**Tuning the maximum atomic spin moment of TaFePb2O6 (Pmm2) by strain along [001] under uniaxial stress**

Goal: the strain along [001] under uniaxial stress at which the maximum atomic spin moment of TaFePb2O6 (Pmm2) reaches 3.463 μB, within 0.005 μB. Calculations use PBEsol in SIESTA. The available settings are -1, 0, +1 and +2 %. No others can be run.

The search starts at +2 %, which gives 3.497 μB.

An extreme setting was used for the first run. The value it gave was too high. The search can only move one way from there. +1 % came next. It gave 3.461 μB.

The value is within the tolerance. The target was 3.463 μB. Runs made: two runs.